## A screen of crystals that contain magnesium for a chosen effective hole mass

Using PBE in SIESTA, we calculate the effective hole mass of 14 crystals that contain magnesium one by one until a value of 1.010 mₑ, within 0.090 mₑ, is found. Relaxation of the crystal structures had been carried out earlier, with PBEsol.

As a starting point, the table below gives the minimum direct gap of each candidate, taken from earlier calculations.

```
candidate	structure	minimum direct gap (eV)
MgTa2O6	P4_2/mnm	2.9
MgZn5O6	P3m1	1.2
MgAlInO4	R3m	2.8
MgZnHgTe3	P3m1	0.7
MgZnSn2O6	R3	2.2
MgZnCd2O4	P3m1	0.4
MgZnGa4O8	F-43m	3.1
MgAl4CdO8	F-43m	3.7
MgZnHF3	Cmcm	5.6
MgAl2O4	spinel	5.3
MgZn5O6	R3	1.4
MgCd4Te5	I-4m2	1.2
Mg6ZnCdO8	P4/mmm	3.3
MgZn2CdS4	P3m1	2.1
```

Earlier results for crystals that contain magnesium show a tendency for the effective hole mass to be larger when the minimum direct gap is larger. This is used to guide the selection. We start with Mg6ZnCdO8, which gives 0.643 mₑ. The result lies below the target. Moving to a larger minimum direct gap, we calculate MgAl2O4 (minimum direct gap 5.3 eV) and find 2.304 mₑ. A linear estimate from the last two results places the target near a minimum direct gap of 3.7 eV. The closest remaining candidate is MgAl4CdO8 (3.7 eV), which yields 1.054 mₑ. This crystal is therefore the one that was sought, and the search ends after three runs.